The task is to find, among 15 crystals that contain phosphorus, a crystal with a minimum direct gap of 2.06 eV to within 0.06 eV. Each candidate is calculated in turn with PBEsol+D3(BJ) in GPAW. Before these calculations, the structures had been relaxed with PBE. Each candidate's mean atomic mass, already known, appears in the table below.

| candidate | structure | mean atomic mass (u) |
|---|---|---|
| Al2InAs2P | Imm2 | 58.3 |
| GaInP2 | R3m | 61.6 |
| Al3Ga2As3P2 | Imm2 | 50.7 |
| Na5Sb5P6H2 | Cm | 50.6 |
| GaP | wurtzite | 50.3 |
| Ca3Zn6BiAs3P2 | P31m | 67.2 |
| Al4Sb2AsP | Pm | 57.2 |
| AlP | wurtzite | 29.0 |
| SrMg2P2 | P-3m1 | 39.6 |
| AlGa5P6 | Cm | 46.8 |
| GaInP2 | Pmn2_1 | 61.6 |
| MgSiP2 | Pna2_1 | 28.6 |
| GaInP2 | P-4m2 | 61.6 |
| Ga2AsP | Cm | 61.3 |
| Al2GaAs2P | Imm2 | 50.8 |

Among crystals that contain phosphorus, a higher mean atomic mass has mostly gone with a smaller minimum direct gap in earlier results, which helped direct the search. The search starts with Al3Ga2As3P2, for which the minimum direct gap is 1.26 eV. The result is below the target, so SrMg2P2, with a lower mean atomic mass of 39.6 u, is calculated next and gives 2.08 eV. Since this result lies within the tolerance, the crystal is the one sought, and no further candidates were needed.